From 10 crystals of space group Pmma, a crystal is to be identified whose density of states near the Fermi level is 0.391 states/eV per atom, within 0.030 states/eV per atom. The density of states near the Fermi level is obtained one candidate at a time from PBEsol calculations in the unnamed code.

The values of mean nearest-neighbour distance from earlier calculations are collected in the following table.

| candidate | mean nearest-neighbour distance (Å) |
|---|---|
| CuW | 2.6149 |
| AlCu | 2.5598 |
| TiAu | 2.7932 |
| TaNbC2 | 2.2213 |
| IrW | 2.7122 |
| ZnCu | 2.5269 |
| NiMo | 2.5735 |
| NbPdSi2 | 2.5261 |
| AgMo | 2.6620 |
| SrCa | 3.9746 |

The choice is guided by earlier results for crystals of space group Pmma: where the mean nearest-neighbour distance is larger, the density of states near the Fermi level is mostly higher as well.

The first candidate is TiAu, whose density of states near the Fermi level comes out as 0.969 states/eV per atom. Since the value is too high, a candidate with a smaller mean nearest-neighbour distance is chosen, namely TaNbC2 (2.2213 Å). The calculation gives 0.385 states/eV per atom. This lies within the tolerance, and the crystal is accordingly the one sought.